Which of 11 crystals that contain tellurium has a formation energy of -0.37 eV/atom, to within 0.03 eV/atom? The formation energy is obtained candidate by candidate from r2SCAN calculations in GPAW 26.7.0.

The following table gives the known mean atomic mass of every candidate.

| candidate | structure | mean atomic mass (u) |
|---|---|---|
| Ge2TeSe | Cm | 88.0 |
| HgZnTe2 | Cm | 130.3 |
| Zn4Te2SeS | Pmm2 | 78.5 |
| Mg6Te5Se | Cmmm | 71.9 |
| Mg4Te2SeS | P3m1 | 57.9 |
| ZnTe | rock salt | 96.5 |
| Hg3Te2Se | I-4m2 | 156.0 |
| Zn6Te5S | P31m | 88.5 |
| Li2BiSbTe4 | Pmma | 106.9 |
| CdCu2SiTe4 | I-42m | 97.2 |
| ZnPb2Te3 | I4/mmm | 143.8 |

In earlier work on crystals that contain tellurium, crystals with a higher mean atomic mass were mostly found to have a higher formation energy. The search uses this tendency to select candidates.

The first candidate is Zn4Te2SeS, with a formation energy of -0.71 eV/atom.

Since the result is too low, Li2BiSbTe4 is chosen next for its higher mean atomic mass (106.9 u). Its calculation yields -0.47 eV/atom.

A linear estimate from the last two results puts the target near a mean atomic mass of 118.7 u. The nearest remaining candidate is HgZnTe2, at 130.3 u, which yields -0.39 eV/atom.

This crystal is therefore the one sought, and the search ends.